Among 16 crystals of space group R3m, we look for one whose minimum direct gap equals 0.80 eV, within 0.10 eV, calculating one candidate after another with PBEsol in VASP 6.6.1. The following table lists the formation energy for each candidate, taken from earlier calculations.

| candidate | formation energy (eV/atom) |
|---|---|
| ZrGe2SnO6 | -1.97 |
| LiAgCl2 | -1.13 |
| NbCu3Se3S | -0.53 |
| Zn3Cd2S5 | -0.71 |
| ZnPbS2 | -0.49 |
| Mg5Te4Se | -0.89 |
| MgZn3Se4 | -0.79 |
| YScGa2N4 | -1.00 |
| HfTiPb2O6 | -2.53 |
| HfSi3O8 | -2.94 |
| LaTlAsCl | -1.26 |
| Ga3In2N5 | -0.31 |
| Ti5Pt5Si2Ge3 | -0.93 |
| ScTlSeS | -1.32 |
| Ca2ZrSnO6 | -2.77 |
| AlGa2BP4 | -0.27 |

Earlier results for crystals of space group R3m show that those with a higher formation energy mostly have a smaller minimum direct gap. This guides the choice of the next candidate.

The first candidate is LaTlAsCl, with a minimum direct gap of 2.09 eV.

To bring the result down toward the target, we choose a higher formation energy: AlGa2BP4 with -0.27 eV/atom, giving 0.86 eV.

With this result, the crystal matches the target, and the search finishes.